Biaxial strain in the (001) plane and the mean nearest-neighbour distance of AlGa7Sb2P6 (Pm)

At which biaxial strain in the (001) plane does the mean nearest-neighbour distance of AlGa7Sb2P6 (Pm) reach 2.3589 Å, within 0.0010 Å? PBEsol calculations in VASP are used to find out. Runs are available only at -3, -2, -1 and 0 %.

A first calculation at 0 % yields 2.3881 Å. Because stretching a crystal usually moves its atoms apart, a value that is too high calls for a move toward −2 %. That run gives 2.3691 Å. From the last two runs, a straight line places the target at roughly −3.1 %, so the nearest available setting, −3 %, is run next and gives 2.3587 Å. The value falls inside the tolerance, and the search ends here.